For TaNbO5 (C2/m), the strain along [010] under uniaxial stress is varied until the minimum direct gap is within 0.03 eV of 4.14 eV. All runs use HSE06@PBE in GPAW 26.7.0. Crystal structures were relaxed with r2SCAN before these calculations. No runs are provided outside the set -3.6, -2.4, -1.2 and 0 %.

A first calculation at 0 % gives 3.71 eV. The search started at an end of the setting range. That run gave a value below the target, so the remaining candidates all lie on one side of it. −1.2 % is next and gives 4.14 eV. This value meets the target within the tolerance, and the search is finished after two runs.